## A set band gap sought among films with (100) faces

Aim of this series: pick out, from 10 films with (100) faces, a crystal with a band gap of 1.798 eV within 0.100 eV, calculating one candidate at a time with PBE+D3(BJ) in CP2K 2026.2.

The mean nearest-neighbour distance of each candidate was already known from earlier calculations:

```
candidate,crystal structure,film,mean nearest-neighbour distance (Å)
In5SbAs2P2(100),Imm2,6.6 Å,2.6209
Zn3SO2(100),Imm2,6.9 Å,1.9900
SnO2(100),rutile,4.8 Å,2.0461
AlInO3(100),C2/m,12.8 Å,1.8545
CaAg(100),Cmcm,6.2 Å,2.9932
GeSnO4(100),P-42_1m,9.2 Å,1.9197
SrSi(100),Cmcm,4.8 Å,2.7590
CsGaS2(100),C2/c,10.7 Å,2.5821
LaBiSe2O(100),P4/nmm,8.2 Å,2.5409
GeO2(100),rutile,4.4 Å,1.8446
```

Among films with (100) faces, a larger mean nearest-neighbour distance had mostly gone with a smaller band gap in earlier results. The search was steered by this.

The first crystal calculated was AlInO3(100), with a result of 2.377 eV. The last result was above the target. Next was SnO2(100), chosen for its larger mean nearest-neighbour distance of 2.0461 Å, and it gave 1.503 eV. The last two results, joined by a straight line, placed the target near a mean nearest-neighbour distance of 1.9814 Å. The nearest candidate left, Zn3SO2(100) at 1.9900 Å, was run next and gave 1.853 eV. That matched the target of 1.798 eV within the tolerance, and the search among crystals stopped here.